**A crystal with the wanted volume per atom among crystals with the cubic perovskite structure**

This entry follows a search through 13 crystals with the cubic perovskite structure for a volume per atom of 12.125 Å³, within 1.000 Å³. Each candidate is calculated in turn with PET-OMAD-S, using UPET.

For each candidate, the mean atomic mass is already available:

| candidate | mean atomic mass (u) |
|---|---|
| TlPbI3 | 158.46 |
| HfSnO3 | 69.04 |
| KHgBr3 | 95.88 |
| RbCaF3 | 36.51 |
| RbPbI3 | 134.67 |
| SiPbO3 | 56.66 |
| RbCdCl3 | 60.85 |
| KZnF3 | 32.29 |
| LaGaSe3 | 89.11 |
| BaNbO3 | 55.65 |
| KTaO3 | 53.61 |
| ZrSnO3 | 51.59 |
| CsPbF3 | 79.42 |

The choice is guided by earlier results for crystals with the cubic perovskite structure, where the volume per atom is mostly larger when the mean atomic mass is higher.

The search begins with BaNbO3, at 13.580 Å³.

Since that is too high, we pick KTaO3, whose mean atomic mass is lower at 53.61 u. Its result is 12.658 Å³.

This crystal is the one we were after, and the search ends.